The task is to find the pressure at which Au3Pd3Sn2 (Pmm2) has a lattice parameter b of 5.765 Å, within 0.007 Å. I use PET-OMat-S in UPET 0.3.1 for the calculations. For this exercise, runs are possible at 0, 4, 8 and 12 GPa only.

The first calculation is at 4 GPa. It gives 5.815 Å. The current result is too high. I use the fact that pressure usually shortens the lattice parameters to choose the side, and run 12 GPa. The result is 5.720 Å. The linear estimate from the last two runs is about 8.2 GPa. I use 8 GPa, the nearest available setting, which gives 5.761 Å. That is within the tolerance, which ends the search.